For Mg4Te3S (P-4m2), we search for the biaxial strain in the (001) plane that gives a volume per atom of 31.21 Å³, within 0.02 Å³. Each run uses PET-OMat-S in UPET 0.3.1. We can run the calculations only at -0.75, 0, +0.75 and +1.5 %.

At +1.5 %, the first calculation yields 31.47 Å³. With the value too high, we turn to +0.75 %, because stretching a crystal usually gives it more volume. This run gives 31.35 Å³. From the last two runs, a linear estimate gives about −0.13 %. The nearest setting we can use is 0 %, and it gives 31.22 Å³. That is close enough to the target of 31.21 Å³, and the search ends.